# A target band gap among crystals that contain silver

The question: which of 13 crystals that contain silver has a band gap of 2.86 eV, within 0.08 eV? The band gap is calculated with HSE06 in VASP 6.6.1, for one candidate at a time.

We start from known values. Earlier calculations give the formation energy listed here for each candidate.

```
candidate,structure,formation energy (eV/atom)
CuAgBi2O4,P-6m2,-0.76
AlAgO2,P6_3/mmc,-2.07
In2Ag2Te3Se,C2,-0.45
InAgS2,I-42d,-0.55
Ag3P,ReO3 type,0.11
AlGa2Ag3S6,P31c,-0.58
Ag2HgSiTeSe2O,Cm,-0.52
GaAgTe2,I-42d,-0.40
CdAg2SiSe2S2,C2,-0.51
Sc2CuAgS4,P222_1,-1.30
MgCuAgSiS4,I-4,-0.79
BeAg2SiS4,P1,-0.61
GaAgHg2Te4,I-42m,-0.34
```

We use a rule from earlier results for crystals that contain silver. A higher formation energy usually comes with a smaller band gap. This guides the choice.

The first candidate is Ag2HgSiTeSe2O. Its band gap comes out at 0.98 eV. The value falls short. We choose AlAgO2 next, since its formation energy, -2.07 eV/atom, is lower. It gives 2.91 eV. That is the crystal we wanted. It took two runs.